This memo records a search for the biaxial strain in the (001) plane at which Sr2TiRuO6 (P4/mmm) has a volume per atom of 12.15 Å³, within 0.02 Å³, using PBE in VASP. Calculations can be carried out for -0.8, 0, +0.8 and +1.6 % only, and at no other setting.

The first run, at 0 %, gives 12.28 Å³. The current value is too high. Since stretching a crystal usually gives it more volume, the next run uses −0.8 %. It gives 12.15 Å³. This satisfies the tolerance, so no further runs are needed. Total: two runs.